**Worked exercise: finding the pressure that gives CdHgTeS (R3m) a chosen density**

Exercise: find the pressure for which the density of CdHgTeS (R3m) equals 6.926 g/cm³ to within 0.010 g/cm³. We use PBEsol, as implemented in GPAW. Runs are possible only at the settings 0, 0.5, 1 and 2 GPa.

At 0.5 GPa, the calculation gives 6.736 g/cm³. Physics helps here: pressure raises the density. The current value is too low. So we move to 1 GPa. Its result is 6.801 g/cm³. A linear estimate from the last two runs gives about 1.96 GPa. The nearest setting we can use is 2 GPa. There the value is 6.923 g/cm³. The value matches the target within the tolerance. The search is complete after three runs.